Calculations with LDA in SIESTA 5.4.2 are used to identify which of 8 crystals that contain scandium has a density of 5.503 g/cm³, to within 0.030 g/cm³. They are done one candidate at a time.

The candidates and their known mean atomic mass are as follows.

```
candidate	structure	mean atomic mass (u)
YSc2InN4	C2/m	44
Sc2CuAg	P4mm	65
LiScAuSn	F-43m	92
Sc2InN3	C2/c	41
Sc2Cd3O6	R3m	48
YScAlN3	Imm2	34
ScIn3N4	P3m1	56
YSc2GaN4	P4/mmm	38
```

Among crystals that contain scandium, a higher mean atomic mass has mostly been found together with a higher density in earlier results. The search makes use of this.

We begin with YSc2InN4, which gives 6.008 g/cm³. The result exceeds the target. The next candidate therefore has a lower mean atomic mass: YSc2GaN4 (38 u), which gives 5.493 g/cm³. This crystal is therefore the one that was sought, and the search ends here.